### Target density in crystals that contain oxygen

Which of 12 crystals that contain oxygen has a density of 4.093 g/cm³, within 0.200 g/cm³? We calculate the density for one candidate at a time with r2SCAN+D3(BJ) in the unnamed code. Known mean atomic mass of each candidate:

| candidate | structure | mean atomic mass (u) |
|---|---|---|
| In2CdSiO6 | P-6m2 | 46.6 |
| Lu2Zr2O7 | Fd-3m | 58.6 |
| LiHO | P4/nmm | 8.0 |
| Hf3SnO8 | Immm | 65.2 |
| YScV2O8 | I-4 | 30.3 |
| ScTaO4 | P2/c | 48.3 |
| Sc4Ti3O12 | R-3 | 27.1 |
| NaTiWO4 | P3m1 | 45.5 |
| SrZrSeO2 | P4/mmm | 58.0 |
| Y2Si2O7 | P2_1/m | 31.5 |
| SiGeO4 | P-6m2 | 27.5 |
| Ti6NO2 | P-31m | 37.0 |

In earlier results for crystals that contain oxygen, the mean atomic mass and the density mostly rise together. A higher mean atomic mass points to a higher density. This guides the search. Candidate 1 is YScV2O8, with a result of 4.577 g/cm³. This is too high. So a crystal with a lower mean atomic mass is next: Sc4Ti3O12, with 27.1 u. It gives 4.276 g/cm³. This crystal is the match. The search took two runs.